Which of these 10 crystals that contain strontium has an effective electron mass of 0.458 mₑ, within 0.020 mₑ? Each candidate is calculated in turn, with WC in GPAW 26.7.0.

From earlier calculations, the band gap is known for every candidate. It is listed below.

```
candidate         band gap (eV)
SrAg2S2 (P-3m1)            0.70
SrPH (R3m)                 0.63
SrAsH (R3m)                0.47
SrBrF (P4/nmm)             5.05
SrClF (P4/nmm)             5.75
Sr3SeO2 (P-3m1)            1.54
SrIF (P4/nmm)              4.33
SrSe (CsCl type)           1.25
SrAg2Se2 (P-3m1)           0.39
SrAg2Te2 (P-3m1)           0.79
```

The choice rests on earlier results for crystals that contain strontium. In these, the band gap and the effective electron mass mostly rise together. SrSe is calculated first. It gives 0.390 mₑ. The last result is too low. So a crystal with a larger band gap is next: Sr3SeO2, with 1.54 eV. It gives 0.456 mₑ. That is close enough to 0.458 mₑ. This crystal is the answer.